We ask which of 10 films that contain aluminium has an electron affinity of 2.6 eV, within 0.1 eV. The electron affinity is calculated with PBEsol in VASP, one candidate at a time.

The band gap of every candidate is already known from earlier calculations and is collected below.

```
candidate	crystal structure	film	band gap (eV)
AlIn2As3(100)	Imm2	6.3 Å	0.367
AlIn4As2P3(11-20)	R3m	4.2 Å	1.724
YAl2N3(110)	Cmc2_1	5.0 Å	1.758
YAlO3(11-20)	P3m1	5.0 Å	3.460
ScAl2GaO6(10-10)	P-3m1	5.4 Å	2.231
Al2AsN(010)	Cm	3.6 Å	2.300
ScAl2InO6(010)	P2_1/c	5.1 Å	2.129
AlGaIn2P4(010)	Cm	10.0 Å	1.369
AlN(11-20)	P6_3/mmc	9.9 Å	2.080
AlAuTe2(11-20)	P3m1	6.6 Å	0.466
```

Within films that contain aluminium, earlier results link a larger band gap to a smaller electron affinity in most cases, which offers a guide for the search.

The search starts with ScAl2GaO6(10-10), whose electron affinity is found to be 4.2 eV. This is too high, so a crystal with a larger band gap is chosen next: YAlO3(11-20), with a band gap of 3.460 eV. It gives 2.6 eV. This crystal is therefore the one being looked for, and the search stops.